Which of 16 crystals that contain lithium has a maximum zone-centre phonon frequency without LO shift of 386.51 cm⁻¹, within 20.00 cm⁻¹? We calculated the maximum zone-centre phonon frequency without LO shift one candidate at a time with PET-OMAD-S in UPET 0.3.1.

Earlier calculations provide the volume per atom for the candidates, as summarised in the table.

```
candidate   structure  volume per atom (Å³)
BaLiAs          P-6m2                  26.3
Li6WSiO8           Pm                  10.5
Li2TlCd         F-43m                  19.1
LiZn            Fd-3m                  13.9
LiBiTe2          R-3m                  28.4
LiPd          WC type                  13.5
LiTaO3           Cmcm                  13.9
LiAu2       CdI2 type                  15.7
Li3ICl2        I4/mmm                  19.9
Li3GaPbTe4      P-43m                  30.7
LiYS2            R-3m                  19.6
LiAgS2           Pnnm                  17.5
Li3PO4           Pnma                   9.8
KLiMgTe2        I-4m2                  29.9
LiAg2       CdI2 type                  16.0
Li3AsTe4        I-42m                  29.5
```

Since crystals that contain lithium with a larger volume per atom have mostly shown a lower maximum zone-centre phonon frequency without LO shift in earlier results, the candidates are chosen with this in mind.

For LiPd, the first candidate, the maximum zone-centre phonon frequency without LO shift is 409.79 cm⁻¹.

Since the result is too high, we chose LiZn, whose volume per atom is larger at 13.9 Å³, and obtained 410.72 cm⁻¹.

With LiZn the value moved the wrong way, so the volume per atom is not the only factor at work, and we carried on with the remaining candidates. Since the result is too high, we chose LiAu2, whose volume per atom is larger at 15.7 Å³, and obtained 421.39 cm⁻¹.

The outcome for LiAu2 runs against the rule of thumb, showing that the volume per atom does not account for everything. The search continued. Since the result is too high, we chose LiAg2, whose volume per atom is larger at 16.0 Å³, and obtained 372.79 cm⁻¹.

This is within the tolerance, so the crystal sought has been found after four runs.